**Screening of crystals of space group Fm-3m for a given refractive index**

We looked for a refractive index of 1.698, within 0.030, among 13 crystals of space group Fm-3m. One candidate at a time was calculated with PBEsol in VASP 6.6.1.

Previous calculations give the band gap of all candidates. They are summarised in the table that follows.

\begin{tabular}{lr}
\hline
candidate & band gap (eV) \\
\hline
Cs2NaYBr6 & 4.17 \\
K2PdF6 & 2.18 \\
K2TaPO6 & 2.84 \\
Cs2PtCl6 & 1.96 \\
Cs2NaAlH6 & 2.10 \\
Sr2TaGaO6 & 3.93 \\
Tl2AgBiCl6 & 1.51 \\
KLaHf2O6 & 2.81 \\
Na2TaNbO6 & 1.90 \\
Cs2ZrBr6 & 2.71 \\
Na2TiCl6 & 1.92 \\
Cs2NaYF6 & 7.08 \\
YNbPb2O6 & 2.22 \\
\hline
\end{tabular}

In earlier results for crystals of space group Fm-3m, crystals whose band gap is larger mostly have a lower refractive index. We rely on this trend when selecting candidates. The first calculation, for YNbPb2O6, gave 2.659. The last result exceeded the target. We therefore moved to a larger band gap and calculated Cs2NaYF6 (7.08 eV), obtaining 1.529. To raise the result, the next candidate needed a smaller band gap. Cs2NaYBr6, with 4.17 eV, gave 1.783. The search ended without a match. Given the results so far and the rule that guided the search, the wanted crystal should have a band gap between 4.17 eV and 7.08 eV. None of the untried candidates falls within this interval. The closest result was that of Cs2NaYBr6, at 1.783.